Using UPET 0.3.1 at the PET-MAD-S 1.6+D3(BJ) level, I search for the strain along [001] under uniaxial stress that brings the volume per atom of Ru2Si3 (P-4c2) to 13.442 Å³, with a tolerance of 0.020 Å³. The settings available to me were -4.5, -3, -1.5 and 0 %, and I have no results in between.

My first run, at −3 %, gives 13.346 Å³. At this point my result was too low. It is known that stretching a crystal usually gives it more volume, so the next setting I chose was −1.5 %, and it yielded 13.453 Å³. This matches the target of 13.442 Å³ within the tolerance, so I stopped the search after two runs. Between the runs, interpolation gives about −1.65 % as the setting for exactly 13.442 Å³.